The question here is which of 11 films with (110) faces that contain sulfur has an ionisation energy of 5.494 eV, within 0.060 eV. We calculate the ionisation energy for one candidate at a time with PBE in CP2K. Before these calculations, all structures were relaxed with PBEsol.

For each candidate, the band gap is already known from earlier calculations:

| candidate | crystal structure | film | band gap (eV) |
|---|---|---|---|
| SnSeS(110) | – | 8 Å, S at the surface | 0.687 |
| Sn3Se3S2O(110) | – | 8 Å, O at the surface | 0.618 |
| Cs2Pt3Se2S2(110) | Fmm2 | 5.6 Å | 0.263 |
| SiS2(110) | I-42d | 11.7 Å | 2.445 |
| ReMoTe2S2(110) | Imm2 | 10.0 Å | 0.183 |
| CuBS2(110) | I-42d | 5.3 Å | 1.137 |
| HgS(110) | zinc blende | 16.6 Å | 0.303 |
| ZnS(110) | zinc blende | 13.3 Å | 2.401 |
| KInS2(110) | I-42d | 5.1 Å | 2.775 |
| HfSnS4(110) | Imma | 10.3 Å | 1.145 |
| PdPtS2(110) | Pmm2 | 12.1 Å | 0.213 |

The choice is guided by a trend seen in earlier results for films with (110) faces that contain sulfur: the ones with a larger band gap mostly have a higher ionisation energy.

Our first calculation is for Cs2Pt3Se2S2(110). The result is 3.323 eV. Since that falls short, we go for a larger band gap. SiS2(110), with a band gap of 2.445 eV, gives 6.729 eV. That is too high. The next candidate, CuBS2(110), has a smaller band gap (1.137 eV) and gives 5.605 eV. To bring the value down, we choose a crystal with a smaller band gap, namely SnSeS(110) (0.687 eV). The result is 5.913 eV. SnSeS(110) does not follow the rule of thumb: its result moved away from the target. So the band gap is not everything, and we continue. To bring the value down, we choose a crystal with a smaller band gap, namely HgS(110) (0.303 eV). The result is 5.493 eV. The result falls inside the tolerance, so this crystal is the one we were after.